**Finding the biaxial strain in the (010) plane at which CrAgO2 (C2/m) reaches a target band gap**

The band gap of CrAgO2 (C2/m) should come to 0.554 eV, within 0.010 eV. Calculations in VASP with PBEsol show at which biaxial strain in the (010) plane this happens. Runs are possible only at -1.5, -0.75, 0, +0.75 and +1.5 %.

We start at 0 % and get 0.705 eV. The value is too high. To learn which way it moves, we run at -1.5 % as well and obtain 0.852 eV.

A straight line through the last two results puts the target at roughly +1.54 %. At +1.5 %, the nearest setting available, the value is 0.560 eV. That is within the tolerance. The search ends after three runs.